Using PBEsol in Quantum ESPRESSO, the Fermi velocity is calculated candidate by candidate until one of the 9 crystals of space group R3m that contain nitrogen comes within 0.10 ×10⁵ m/s of 2.56 ×10⁵ m/s. These calculations start from structures that had already been relaxed with PBE.

For each candidate, the table gives the mean atomic mass, which is known beforehand.

\begin{tabular}{lr}
\hline
candidate & mean atomic mass (u) \\
\hline
HfTiBN & 63 \\
TiCrCN & 31 \\
TaNbCN & 75 \\
ZrNbCN & 53 \\
NbCrCN & 43 \\
TiNbCN & 42 \\
HfWCN & 97 \\
HfNbCN & 74 \\
AlGaAsN & 46 \\
\hline
\end{tabular}

Within crystals of space group R3m that contain nitrogen, earlier results point to a higher Fermi velocity for those with a higher mean atomic mass, in most cases. This serves as a guide in the search.

For ZrNbCN, the first candidate, the result is 6.56 ×10⁵ m/s.

With the result too high, TiCrCN follows, having a lower mean atomic mass of 31 u. It gives 2.60 ×10⁵ m/s.

The search ends here, since this crystal meets the target of 2.56 ×10⁵ m/s.